We search 11 crystals of space group P4/mbm for a formation energy of −0.540 eV/atom, allowing 0.090 eV/atom. One candidate at a time is calculated with PBE in VASP. Earlier calculations give the mean nearest-neighbour distance of each candidate:

| candidate | mean nearest-neighbour distance (Å) |
|---|---|
| LiSc2Ga2 | 2.7255 |
| RbTlF4 | 2.3481 |
| Ta3B2 | 2.2479 |
| Lu2InNi2 | 2.7071 |
| Sr2ZrSnO6 | 2.1928 |
| Sr2TiSnO6 | 2.1280 |
| Sc2Al2Sn | 2.7351 |
| Na2HCl | 2.5041 |
| TaNb2B2 | 2.2379 |
| SrHfO3 | 2.1968 |
| SrSnO3 | 2.1903 |

Among crystals of space group P4/mbm, a larger mean nearest-neighbour distance mostly goes with a higher formation energy, as earlier results show. The search uses this to pick candidates.

Starting with Sr2ZrSnO6, the formation energy comes out as −2.770 eV/atom. Below the target: the next choice is LiSc2Ga2, with a larger mean nearest-neighbour distance of 2.7255 Å, giving −0.454 eV/atom. This crystal is the one sought, and the search ends.